**Finding a match for a specified electron affinity among sheets that contain selenium**

We searched among 12 sheets that contain selenium for one with an electron affinity of 5.6 eV, within 0.1 eV, calculating the electron affinity with LDA in GPAW for one candidate at a time. The crystal structures used in these calculations had been relaxed beforehand with r2SCAN+D3(BJ).

For each candidate, the band gap obtained in earlier calculations is given in the table below.

| candidate | form | band gap (eV) |
|---|---|---|
| Sb4Te5Se | single layer | 0.58 |
| GeSnSe4 | single layer | 0.25 |
| GeSn2Se6 | 2 layers | 0.25 |
| Hf3Se5S | single layer | 0.62 |
| HfSe2 | 4 layers | 0.34 |
| MoSe2 | 2 layers | 1.16 |
| ZrSe3 | 2 layers | 0.28 |
| BiSbTe2Se | 2 layers | 0.49 |
| WSeS | 4 layers | 0.89 |
| ZrHf2Se4S2 | 2 layers | 0.58 |
| Hf3SeS5 | single layer | 0.97 |
| MoTeSe | 3 layers | 0.95 |

Earlier results for sheets that contain selenium show that those with a larger band gap mostly have a smaller electron affinity, and this trend guided the choice among the candidates. The search started with HfSe2, whose electron affinity comes out as 5.4 eV. As the value lies below the target, the search continued with GeSnSe4, which has a smaller band gap of 0.25 eV and gives 5.6 eV. With agreement within the tolerance, this crystal is the one sought, found after two runs.